Worked example: tuning the band gap of BiSI (Pnma) through the strain along [100] under uniaxial stress

For BiSI (Pnma), we look for the strain along [100] under uniaxial stress at which the band gap comes to 2.01 eV, allowing a deviation of 0.01 eV. Each run uses r2SCAN+rVV10 in VASP. Calculations are available only at the following settings: -4.5, -3, -1.5 and 0 %.

The first run, at -4.5 %, gives 1.98 eV.
Here the first result is too low, and it came from an extreme setting. That leaves settings on one side only. Taking -3 % next, we obtain 2.01 eV.
That value lies close enough to the target of 2.01 eV, and the search stops after two runs.